The pressure at which the maximum zone-centre phonon frequency without LO shift of CaLiAlAg (F-43m) reaches 355 cm⁻¹, within 3 cm⁻¹, is sought. It is determined by calculations with PET-OMAD-S in UPET. The available settings are restricted to 0, 2.5, 5, 7.5 and 10 GPa.

The search is begun at 0 GPa, where 312 cm⁻¹ is found. The first run was made at an extreme of the available settings, and the value obtained was too low. Only the settings on one side therefore remain, and 5 GPa is taken next. It gives 344 cm⁻¹. The last two runs, joined by a straight line, put the target at roughly 6.7 GPa. The run is made at 7.5 GPa, the nearest available setting, and gives 357 cm⁻¹. Agreement with the target within the tolerance is reached, and the search is closed, three runs having been made.